Which of the crystals that contain selenium has the wanted mean nearest-neighbour distance

We seek, among 14 crystals that contain selenium, a crystal with a mean nearest-neighbour distance of 2.362 Å. A deviation of 0.010 Å is accepted. Each candidate is calculated separately with r2SCAN+D3(BJ)+SOC, using the unnamed code. Each candidate is listed with its mean atomic mass, which is known beforehand.

\begin{tabular}{lr}
\hline
candidate & mean atomic mass (u) \\
\hline
Hf2SeS3 (Cm) & 88.69 \\
CdCu2SnSe3S (Cm) & 78.40 \\
PdTeSe (P3m1) & 104.33 \\
PdTeSe (P-3m1) & 104.33 \\
Nb5W3Se8S8 (P1) & 79.35 \\
Zn2TeSe (I-42d) & 84.33 \\
Al4TeSeS2 (P3m1) & 47.33 \\
MgZn3Te2Se2 (P3m1) & 79.20 \\
Hf2Se3S (P3m1) & 104.33 \\
Zn3CdTe2Se2 (P3m1) & 90.21 \\
CdCu2SnSeS3 (Cm) & 66.67 \\
ScSiSe3 (P-31m) & 61.99 \\
Mg2TeSe (I-42d) & 63.80 \\
MgZnTeSe (Cc) & 74.06 \\
\hline
\end{tabular}

For crystals that contain selenium, earlier results indicate that the mean atomic mass and the mean nearest-neighbour distance tend to rise together. This informs which candidate to try.

The search starts with CdCu2SnSe3S, which gives 2.381 Å. Too high. We move to a lower mean atomic mass and select CdCu2SnSeS3, with 66.67 u. There the value is 2.353 Å. The result matches the target of 2.362 Å. This crystal is the one sought.